Goal: among 9 crystals of the CsCl type, find one whose elastic constant C11 is 129.7 GPa within 10.0 GPa. Method: optB88-vdW calculations in CP2K, one candidate after another.

The following table gives the mean nearest-neighbour distance of the candidates, taken from earlier calculations.

```
candidate  mean nearest-neighbour distance (Å)
InAu                                    3.0465
LaAg                                    3.3252
RuSi                                    2.5558
YAg                                     3.1472
ZrZn                                    2.8978
ZnNi                                    2.5068
ScAg                                    2.9728
TiRu                                    2.6647
YCd                                     3.2439
```

The choice is guided by earlier results for crystals of the CsCl type. In these, the crystals with a larger mean nearest-neighbour distance mostly have a lower elastic constant C11.

We start with InAu, which gives 63.7 GPa. The value is short of the target, so a crystal with a smaller mean nearest-neighbour distance comes next. For ZrZn, with 2.8978 Å, the result is 131.9 GPa. This crystal meets the target of 129.7 GPa within the tolerance. The search ends here, after two runs.